We want the biaxial strain in the (001) plane that brings the mean nearest-neighbour distance of Sc5InN6 (Cmmm) to 2.156 Å, to within 0.003 Å. Calculations with PBEsol in Quantum ESPRESSO are used to find it. Calculations are available only at the following settings: -3, -2, -1 and 0 %.

At 0 %, the first calculation gives 2.218 Å. The current value is too high. Since stretching a crystal usually moves its atoms apart, the next setting has to lie on the side that corrects this, which is −1 %. It gives 2.197 Å. Drawing a straight line through the last two results, we expect the target near −3.0 %. We run the closest available setting, −3 %, and get 2.156 Å. With that, the target is reached within the tolerance and the workflow stops.